Screening crystals of space group R-3m for a wanted density

We want to find, among 15 crystals of space group R-3m, one with a density of 5.387 g/cm³ (within 0.300 g/cm³). Each candidate is calculated in turn using PBEsol in VASP.

The table below lists the mean atomic mass of each candidate, which is known in advance.

```
candidate   mean atomic mass (u)
Li4InAgPb2                    83
TaV2B6                        39
Sc2GeTe                       73
Ni3Sn2Te2                     96
MnFeCo3Pt3                   109
K4HgP2                        60
MgZn3C4N8                     24
CoRuMo4                       91
CaCN2                         20
Co3Ge2Se2                     69
AlGaAu                        98
Y2Al5InN8                     34
Fe2Ni3                        58
Li2Cr3TeO8                    30
V3Sb2                         79
```

In crystals of space group R-3m, the mean atomic mass and density have tended to move together in earlier results: a higher mean atomic mass mostly means a higher density. That guides the search. Starting with MnFeCo3Pt3, the calculated density is 14.206 g/cm³. That is too high, so the next candidate should have a lower mean atomic mass: MgZn3C4N8, with 24 u. It gives 3.732 g/cm³. From a straight line through the two most recent results, the target should sit at a mean atomic mass of about 37 u. The best match left is TaV2B6 at 39 u, giving 7.806 g/cm³. A linear estimate based on the last two results points to a mean atomic mass of around 30 u. I took Li2Cr3TeO8, whose mean atomic mass of 30 u is closest, and got 4.683 g/cm³. The linear estimate from the last two results is a mean atomic mass of roughly 32 u. Y2Al5InN8, with 34 u, is the closest of those left, and its result is 5.429 g/cm³. This crystal matches the target within tolerance, which ends the search.